Among 12 crystals of two elements, I want one whose mean nearest-neighbour distance is 2.943 Å, within 0.060 Å. I run PBE+D3 in CP2K 2026.2, one candidate after another. The mean atomic mass of each candidate is already known:

| candidate | structure | mean atomic mass (u) |
|---|---|---|
| MgF2 | fluorite | 20.77 |
| SnTe2 | I-42d | 124.64 |
| SiO2 | P6_222 | 20.03 |
| InTe | rock salt | 121.21 |
| CaSi6 | Cmcm | 29.80 |
| LiBr | rock salt | 43.42 |
| Ag2Te | I4/mmm | 114.45 |
| SiO2 | Fddd | 20.03 |
| InN | rock salt | 64.41 |
| InTe | NiAs type | 121.21 |
| Cd3As2 | Pn-3m | 97.41 |
| Te3Se5 | Pm-3m | 97.21 |

Among crystals of two elements, a higher mean atomic mass has mostly gone with a larger mean nearest-neighbour distance in earlier results. This guides my choice. I begin with LiBr and get a mean nearest-neighbour distance of 2.716 Å. Below target. The next choice is InN, with a higher mean atomic mass of 64.41 u, giving 2.352 Å. The rule of thumb fails for InN: its result moved away from the target. The mean atomic mass alone is not enough. I continue. To bring the value up, the next crystal needed a higher mean atomic mass. I took Ag2Te, with 114.45 u, and the result was 2.903 Å. This crystal meets the target. Done after three runs.